Problem: find one of 12 crystals of four elements with a mean nearest-neighbour distance of 2.502 Å, allowing 0.020 Å. Calculations use r2SCAN in VASP, one candidate at a time. For all candidates, the mean atomic mass is available beforehand:

<table>
<tr><th>candidate</th><th>mean atomic mass (u)</th></tr>
<tr><td>ZrTiTa2Si2 (Amm2)</td><td>92.9</td></tr>
<tr><td>LuSc2InN4 (P2/m)</td><td>54.5</td></tr>
<tr><td>Sr2GaOsO6 (Fm-3m)</td><td>53.1</td></tr>
<tr><td>AlIn3Sb2P2 (R3m)</td><td>84.6</td></tr>
<tr><td>MgAg2C2O6 (R-3)</td><td>32.7</td></tr>
<tr><td>Si3Ge3Pb2C2 (R3m)</td><td>74.1</td></tr>
<tr><td>GaIn2SbP2 (P3m1)</td><td>80.5</td></tr>
<tr><td>Zr3HfSe2S6 (C2)</td><td>66.9</td></tr>
<tr><td>GaIn5As3P3 (Cm)</td><td>80.1</td></tr>
<tr><td>Mg3Zn3TeS5 (P3m1)</td><td>46.4</td></tr>
<tr><td>Sr2AlBiO6 (Fm-3m)</td><td>50.7</td></tr>
<tr><td>LiLa2FeO6 (R-3)</td><td>43.7</td></tr>
</table>

Among crystals of four elements, a higher mean atomic mass mostly goes with a larger mean nearest-neighbour distance, according to earlier results. The search uses this rule.

Start with ZrTiTa2Si2. The result is 2.602 Å. This result is too high. A crystal with a lower mean atomic mass is tried next. That is AlIn3Sb2P2, with a mean atomic mass of 84.6 u. It gives 2.620 Å. AlIn3Sb2P2 does not follow the expected trend, and its result lies further from the target. Factors other than the mean atomic mass play a part. We continue. Since the result was above the target, I moved to GaIn5As3P3, with a lower mean atomic mass of 80.1 u, and got 2.520 Å. At 2.520 Å, GaIn5As3P3 fulfils the condition, and the search is complete after three runs.